## Which of the crystals of space group I4/mmm that contain platinum has the wanted degree of spin polarisation near the Fermi level

The goal is a degree of spin polarisation near the Fermi level of 31 %, with a tolerance of 1 %, among 9 crystals of space group I4/mmm that contain platinum. We work through them one by one with r2SCAN calculations in the unnamed plane-wave code.

From earlier calculations, we already know the mean nearest-neighbour distance of each candidate:

```
candidate  mean nearest-neighbour distance (Å)
Al2Ni5Pt                                 2.534
Fe2CoPt5                                 2.714
Fe2NiPt5                                 2.706
Fe2PdPt5                                 2.746
MnFe2Pt5                                 2.731
VPt3                                     2.730
Ni2Pt                                    2.498
MnCo5Pt2                                 2.612
FePt2                                    2.652
```

For crystals of space group I4/mmm that contain platinum, the mean nearest-neighbour distance and the degree of spin polarisation near the Fermi level have mostly moved in opposite directions in earlier results: a larger mean nearest-neighbour distance, a lower degree of spin polarisation near the Fermi level. That tells us where to look next.

First we calculate Al2Ni5Pt. The result is 60 %.

We're over the target, so the next candidate should have a larger mean nearest-neighbour distance. Fe2NiPt5 has 2.706 Å, and it comes out at 39 %.

Since that's too high, we look for a larger mean nearest-neighbour distance. For Fe2PdPt5 the mean nearest-neighbour distance is 2.746 Å, and the result is 31 %.

This result falls within the tolerance, which makes this crystal the one being looked for.